**Strain along a shortest lattice vector under uniaxial stress as a control on the effective hole mass of ZrHfSiGeTe8 (single layer)**

We ask at which strain along a shortest lattice vector under uniaxial stress the effective hole mass of ZrHfSiGeTe8 (single layer) reaches 0.395 mₑ, within 0.040 mₑ, and answer this with r2SCAN calculations in the unnamed code. It should be kept in mind that the calculations were restricted to -1, 0, +1 and +2 %.

Starting at 0 %, the result is 0.241 mₑ. As the result is too low and the direction of change is not yet known, a second calculation at +1 % follows, giving 0.404 mₑ. That result is close enough to the target, so no further runs are needed. In total the search took two runs.